Which of these 14 crystals of space group P4/mmm has a shear modulus of 105.75 GPa, within 7.00 GPa? We calculate the shear modulus with PBEsol in VASP, one candidate at a time.

From earlier calculations we already know the mean nearest-neighbour distance of every candidate. These values are collected in the following table.

| candidate | mean nearest-neighbour distance (Å) |
|---|---|
| Ti2RuMo | 2.661 |
| TaPt | 2.790 |
| NiRu | 2.558 |
| K2ICl | 3.352 |
| CaSn3Se2S2 | 2.918 |
| TiVN2 | 2.070 |
| Ba2ZrHfO6 | 2.253 |
| TaRh2Ir | 2.723 |
| Al2CuPt | 2.619 |
| CsNaF2 | 2.770 |
| LuAlIn2 | 3.107 |
| Y2Sc2O | 2.493 |
| ZnNiPt2 | 2.629 |
| TaCu | 2.733 |

Among crystals of space group P4/mmm, a larger mean nearest-neighbour distance has mostly gone with a lower shear modulus in earlier results. This tells us where to look first.

Our first calculation is for LuAlIn2, with a result of 37.11 GPa.

We fell short, so next comes TaCu, whose mean nearest-neighbour distance of 2.733 Å is smaller. Its result is 62.26 GPa.

Fitting a straight line through the last two points, we aim for a mean nearest-neighbour distance of about 2.086 Å. That leads us to TiVN2 (2.070 Å), which gives 184.96 GPa.

A straight line through the last two results puts the target at a mean nearest-neighbour distance of about 2.498 Å. Of the candidates left, Y2Sc2O comes nearest, with 2.493 Å, and it gives 46.57 GPa.

The linear estimate gives a mean nearest-neighbour distance of about 2.312 Å. The nearest candidate left is Ba2ZrHfO6, whose mean nearest-neighbour distance is 2.253 Å, and its result is 104.10 GPa.

That is within the tolerance, so this crystal is the one we wanted.